### Crystals of three elements: looking for a suitable maximum zone-centre phonon frequency without LO shift

Among 9 crystals of three elements, the aim was to find one whose maximum zone-centre phonon frequency without LO shift is 197.9 cm⁻¹, give or take 4.0 cm⁻¹. Each candidate was calculated in turn with EAM, using LAMMPS 22 Jul 2025. Earlier calculations already give us the volume per atom for every candidate, listed here:

\begin{tabular}{lr}
\hline
candidate & volume per atom (Å³) \\
\hline
Fe2CoNi2 (I4/mmm) & 11.241 \\
Fe2Co3Au3 (P-4m2) & 13.396 \\
CuPtMo2 (Pmm2) & 15.128 \\
FeNi2Au (R-3m) & 12.919 \\
Co3Ni3Cu2 (R-3m) & 11.429 \\
Fe2Co5Ni (P4/mmm) & 11.215 \\
FeCo4Ni4 (I4/mmm) & 11.075 \\
CoNiPd2 (Pmm2) & 13.152 \\
AgAu2Pt (P-6m2) & 16.504 \\
\hline
\end{tabular}

For crystals of three elements, previous results suggest that where the volume per atom is larger, the maximum zone-centre phonon frequency without LO shift is mostly lower. I let that guide the search.

The search began with Fe2CoNi2, giving 289.9 cm⁻¹. Too high, so I moved to a crystal with a larger volume per atom, namely CuPtMo2 (15.128 Å³), which gave 199.8 cm⁻¹. So this is the crystal in question, and the search ended after two runs.